### Dependence of the density of Cs6CuAgO2 (P-6m2) on biaxial strain in the (0001) plane

The search described here concerns the biaxial strain in the (0001) plane at which the density of Cs6CuAgO2 (P-6m2) attains 4.20 g/cm³, allowing a deviation of 0.01 g/cm³. It relies on calculations with r2SCAN, run in VASP. For this purpose, computations are limited to the values -1.5, -1, -0.5 and 0 %.

At 0 %, the first run produces a value of 4.14 g/cm³.

The result so far is too low. The relation that stretching a crystal usually lowers its density determines the side on which the search continues, and the calculation at -1 % yields 4.21 g/cm³. With this result the target of 4.20 g/cm³ is met within the tolerance, and the search is complete.